We search for the biaxial strain in the (001) plane that gives AlIn3P4 (P-43m) a minimum direct gap of 1.77 eV within 0.02 eV. The minimum direct gap is calculated with G0W0@PBEsol in VASP. The geometries used here come from an earlier relaxation with r2SCAN. Only the settings -2.4, -1.2, 0, +1.2 and +2.4 % are available for calculation.

A first calculation at 0 % gives 1.73 eV. The value lies too low. To find which way to go, the next run is at +1.2 %, and it gives 1.58 eV. The value moved further from the target. The next run is therefore at −1.2 %, on the other side. It yields 1.77 eV. The target is met within the tolerance. The search ends with this run.